### A target band gap among crystals of four elements

We seek, among 10 crystals of four elements, a crystal whose band gap is 0.769 eV, to within 0.090 eV. Candidates are calculated one after another with PBE in the unnamed code.

The table below lists the formation energy of each candidate, as known from earlier calculations.

| candidate | structure | formation energy (eV/atom) |
|---|---|---|
| BaSr3Zr4O12 | Im-3m | -3.2507 |
| InAgAuPd | R-3m | -0.2183 |
| SiGe3Sn6Pb2 | C2 | 0.1236 |
| NaLaTa2O7 | I-4m2 | -2.9205 |
| Cs2Ge2I3Cl3 | P-4m2 | -1.1074 |
| Y2ScAl3N6 | C2/m | -1.2808 |
| HfTiNbO6 | Imm2 | -2.8118 |
| HfGe2SnO8 | Cm | -1.9929 |
| AlGa7Sb6N2 | R3m | 0.0936 |
| Ba2TiPbO6 | P4/mmm | -2.3408 |

Among crystals of four elements, a higher formation energy has in earlier results mostly gone together with a smaller band gap. The search draws on this tendency.

1. A first calculation for AlGa7Sb6N2 gives a band gap of 0.000 eV.
2. Since the value is too low, the next candidate should have a lower formation energy. For Cs2Ge2I3Cl3 (-1.1074 eV/atom), the result is 0.782 eV.

This value is close enough to the target of 0.769 eV. The search among the crystals ends here.